Using UPET and PET-OMAD-S, we look for the share of Te replaced by Se at which the calculated Debye temperature of AgTe3 (Im-3m) equals 204.3 K, allowing a deviation of 1.0 K. The calculations in this exercise can only be run at the following settings: 0, 33.3, 66.7 and 100 %.

The first calculation, at 33.3 %, yields 195.8 K.

This is too low, and from a single run we cannot tell which way to go, so we make a second run at 100 %. It gives 204.1 K.

That is close enough to the target of 204.3 K, and the search stops after two runs.